This entry records a search for the biaxial strain in the (0001) plane at which Ta2C (CdI2 type) has an in-plane stress of 10.1 GPa, to within 1.0 GPa. All runs use PBEsol in VASP. The accessible settings are limited to -2, -1, +1 and +2 %, and the answer is therefore confined to these values.

A first calculation was made at −1 %. It gave −6.0 GPa. The present result is too low, and because more stretching needs more tensile stress, the appropriate side of the range is clear. The next run, at +2 %, returned 10.8 GPa.

This result falls within the accepted tolerance around the target of 10.1 GPa. No further setting was tested. Interpolating between the runs, exactly 10.1 GPa would be reached at about +1.87 %.